**Finding a crystal with a set mean nearest-neighbour distance among crystals of space group I4/mmm**

One of 10 crystals of space group I4/mmm is wanted whose mean nearest-neighbour distance is 1.884 Å within 0.040 Å. The mean nearest-neighbour distance comes from PET-MAD-S 1.6 runs in UPET 0.3.1, one crystal per run. The mean atomic mass of each candidate is already known:

| candidate | mean atomic mass (u) |
|---|---|
| LuAl8Cu4 | 50 |
| BaSrBi | 145 |
| La2YO2 | 80 |
| Hf2Pd | 154 |
| Hf2TiN3 | 74 |
| CuAgSn | 97 |
| Au2Pd | 167 |
| Zr3Ag | 95 |
| NaAgO | 49 |
| Na2PdH4 | 22 |

In earlier results for crystals of space group I4/mmm, mean atomic masses and mean nearest-neighbour distances mostly rise together: a higher mean atomic mass, a larger mean nearest-neighbour distance. The selection follows this trend.

First run: BaSrBi, giving 3.455 Å. Above the target. Next is Na2PdH4, whose mean atomic mass is lower at 22 u, with a result of 1.886 Å. This crystal matches the target value 1.884 Å, so the search stops after two runs.